The question here is at which pressure the mean nearest-neighbour distance of SrSnBr4 (P4/nmm) reaches 2.985 Å, within 0.002 Å. We answer it with optB88-vdW calculations in SIESTA 5.4.2. Runs can be done at 0, 1, 2, 3 and 4 GPa, but not at any setting in between or beyond.

The search begins at 4 GPa, with a result of 2.962 Å. The current result is too low. Given that pressure usually brings the atoms closer together, the setting 2 GPa is the sensible next step, and it yields 2.976 Å. A linear estimate from the last two runs points to about 0.7 GPa. We use 1 GPa, the nearest setting we can run, and obtain 2.984 Å. This result is close enough, so no further runs are needed.